# Lattice parameter b of AlGa4P5 (Imm2) as a function of share of P replaced by N

The aim is to find the share of P replaced by N at which AlGa4P5 (Imm2) has a lattice parameter b of 18.6129 Å within 0.2000 Å, using PBEsol calculations in VASP 6.6.1. Runs are available only at 0, 20, 60, 80 and 100 %.

A first calculation at 80 % yields 16.6082 Å. Too low, but one run gives no direction. A second run at 100 % yields 15.8171 Å.

The last two results, joined by a straight line, point to about 29 %. We run the nearest available setting, 20 %, and obtain 18.7243 Å. This meets the target of 18.6129 Å within the allowed deviation. No further runs are needed.